# Finding a crystal with a given maximum zone-centre phonon frequency without LO shift among crystals that contain tungsten

The question is this. Which of 11 crystals that contain tungsten has a maximum zone-centre phonon frequency without LO shift of 344.4 cm⁻¹, within 30.0 cm⁻¹? The maximum zone-centre phonon frequency without LO shift is calculated for one candidate at a time, with MACE-MPA-0 in MACE. The table below gives the volume per atom of each candidate, taken from earlier calculations.

```json
[
  {"candidate": "WMoO6", "structure": "Cmmm", "volume per atom (Å³)": 15.61},
  {"candidate": "TaW5", "structure": "Cmmm", "volume per atom (Å³)": 16.39},
  {"candidate": "WSiSn", "structure": "Cmcm", "volume per atom (Å³)": 16.31},
  {"candidate": "TiAg2WS6", "structure": "R3", "volume per atom (Å³)": 19.74},
  {"candidate": "TaW3", "structure": "P4_2/mmc", "volume per atom (Å³)": 16.78},
  {"candidate": "HfWCN", "structure": "R3m", "volume per atom (Å³)": 11.05},
  {"candidate": "WSiO5", "structure": "Amm2", "volume per atom (Å³)": 12.01},
  {"candidate": "V3WO8", "structure": "Cmmm", "volume per atom (Å³)": 11.07},
  {"candidate": "Ti3Al4W9", "structure": "C2", "volume per atom (Å³)": 15.59},
  {"candidate": "TiAl4W", "structure": "Amm2", "volume per atom (Å³)": 15.26},
  {"candidate": "HfWSi4", "structure": "Amm2", "volume per atom (Å³)": 15.05}
]
```

Among crystals that contain tungsten, a larger volume per atom mostly goes with a lower maximum zone-centre phonon frequency without LO shift. We use this to guide the search.

1. First, WSiO5 is calculated. Its maximum zone-centre phonon frequency without LO shift is 852.9 cm⁻¹.
2. This is too high. The next candidate should have a larger volume per atom. We take TaW3, with a volume per atom of 16.78 Å³. It gives 176.8 cm⁻¹.
3. The result lies below the target. We therefore turn to a crystal with a smaller volume per atom: TiAl4W, at 15.26 Å³. Its value is 341.8 cm⁻¹.

The target is reached with TiAl4W, at 341.8 cm⁻¹. In total, three runs were needed.